### Screening of crystals that contain aluminium for a target formation energy

Calculations with PBE in VASP are used to find, among 14 crystals that contain aluminium, a crystal whose formation energy equals −0.13 eV/atom to within 0.02 eV/atom. Only one candidate is calculated at a time. The mean nearest-neighbour distance of each candidate, known from earlier calculations, is listed in the following table.

```
candidate           mean nearest-neighbour distance (Å)
TiAl2Co (P4/mmm)                                  2.560
ScAlP2 (P3m1)                                     2.430
TiAl2GaAs4 (P-4m2)                                2.492
GaAlSb2 (Pmc2_1)                                  2.689
LiAlAg2 (P4/mmm)                                  2.746
AlGa2Sb3 (P3m1)                                   2.691
ScZr2Al (Heusler)                                 3.014
Al2AsP (R-3m)                                     2.568
LaLuAl2O6 (Pmma)                                  1.989
Al6SbAs2P3 (Pm)                                   2.425
AlGa7N8 (P3m1)                                    1.946
AlGa4In3N8 (R-3m)                                 2.181
TiAlNiAg (P4mm)                                   2.596
AlIn4P5 (Imm2)                                    2.498
```

The choice of the next candidate was guided by earlier results for crystals that contain aluminium, according to which the formation energy mostly rises with the mean nearest-neighbour distance.

A first calculation is performed for TiAl2Co and yields a formation energy of −0.49 eV/atom. With the result below the target, GaAlSb2 is selected next for its larger mean nearest-neighbour distance of 2.689 Å. This yields −0.14 eV/atom. This crystal is thus the one sought, and no further candidates were calculated. In total, two runs were made.